Calculations with PBE in VASP 6.6.1 are used to find which of 8 crystals of space group P2_13 has a volume per atom of 12.39 Å³, within 0.40 Å³. They are made for one candidate at a time. The following table lists the known mean atomic mass of every candidate.

```
candidate  mean atomic mass (u)
AlPt                     111.03
PtSnSe                   130.92
PtSi                     111.58
BaMnSi                    73.45
AlPd                      66.70
LaCoP                     76.27
AlNi                      42.84
CoGe                      65.78
```

For crystals of space group P2_13, previous results indicate that the mean atomic mass and the volume per atom tend to rise together, those with a higher mean atomic mass mostly having a larger volume per atom. We use this to pick candidates.

First we calculate AlPt, which gives 14.84 Å³.

Since the value is too high, the next candidate is LaCoP, with a lower mean atomic mass of 76.27 u. Its result is 18.84 Å³.

Against expectation, LaCoP ends up further from the target. The mean atomic mass is a guide, not a law, and the search continues. To bring the value down, we move to a lower mean atomic mass and take AlNi, at 42.84 u. The calculation gives 12.37 Å³.

This is the crystal we sought: AlNi, with 12.37 Å³, found after three runs.